Which biaxial strain in the (001) plane gives Nb3Si (Pm-3n) a volume per atom of 16.15 Å³, within 0.02 Å³? Runs with OFR2 in VASP settle the question. Calculations are available only at the following settings: -2.25, -1.5, -0.75 and 0 %.

A first run is made at 0 %. It gives 16.29 Å³. Because stretching a crystal usually gives it more volume and the value so far is too high, −0.75 % is the setting to try next. It gives 16.15 Å³. The target of 16.15 Å³ is thus met within the tolerance, and the search stops here.